## Finding a crystal with a wanted electron affinity among films with (11-20) faces

Among 13 films with (11-20) faces, we want one with an electron affinity of 4.527 eV, accepting a deviation of up to 0.090 eV. The candidates are run one by one with PBE in Quantum ESPRESSO. The table below lists the band gap of each candidate, taken from earlier calculations.

```
candidate          crystal structure                     film  band gap (eV)
Li2TaNbO6(11-20)                 R-3                    7.8 Å          2.759
ZnTe(11-20)                 wurtzite                    4.3 Å          2.698
Ga2In2AsP3(11-20)                R3m                    6.1 Å          0.573
KIn2AgSe2(11-20)               P-3m1                    4.1 Å          0.922
NaYS2(11-20)                    R-3m                    8.0 Å          2.474
GaAlAs2(11-20)                     –  10 Å, As at the surface          0.842
GaInAsN(11-20)                   R3m                    7.4 Å          0.209
YAlO3(11-20)                    R-3c                   10.6 Å          4.008
BaCuP(11-20)                P6_3/mmc                    8.5 Å          0.528
AlN(11-20)                         –   8 Å, Al at the surface          2.690
InAlSb2(11-20)                   R3m                    6.8 Å          0.189
AgInTe2(11-20)                   R3m                    7.0 Å          0.546
SnC(11-20)                  wurtzite          7.2 Å, H-capped          2.485
```

Within films with (11-20) faces, earlier results link a larger band gap to a smaller electron affinity in most cases. This relation shapes the choice of candidates.

Our first calculation was for GaAlAs2(11-20). Its electron affinity is 4.290 eV.

The target lies higher, so we went to a crystal with a smaller band gap: BaCuP(11-20), at 0.528 eV, which gives 2.374 eV.

For BaCuP(11-20) the value went the wrong way, which shows that the band gap alone does not decide the outcome. Since the value is too low, we picked InAlSb2(11-20), which has a smaller band gap of 0.189 eV. The result is 4.585 eV.

That matches the target of 4.527 eV within the tolerance, and the search ends after three runs.